The aim is to identify, among 10 crystals of space group R-3m that contain molybdenum, one whose maximum zone-centre phonon frequency without LO shift equals 273 cm⁻¹ within 20 cm⁻¹. Each candidate is calculated separately in VASP using PBEsol.

The values of the mean atomic mass, known beforehand for all candidates, are given in the table below.

| candidate | mean atomic mass (u) |
|---|---|
| NbMo3 | 95.19 |
| RuMoN2 | 56.26 |
| Ta2Mo3 | 129.95 |
| NbMo | 94.43 |
| VMoN2 | 43.73 |
| NaMoO2 | 37.73 |
| TiMo3 | 83.93 |
| ZrMoSi2 | 60.84 |
| VMoC2 | 42.73 |
| ZrMoN2 | 53.80 |

Earlier results for crystals of space group R-3m that contain molybdenum show that those with a higher mean atomic mass mostly have a lower maximum zone-centre phonon frequency without LO shift. This trend guides the choice of the next candidate.

The first candidate is NaMoO2, whose maximum zone-centre phonon frequency without LO shift comes out as 632 cm⁻¹.

With the value too high, NbMo3 is chosen next for its higher mean atomic mass of 95.19 u. The calculation returns 272 cm⁻¹.

This lies within the tolerance around the target of 273 cm⁻¹, so this crystal is the one sought. The search required two runs.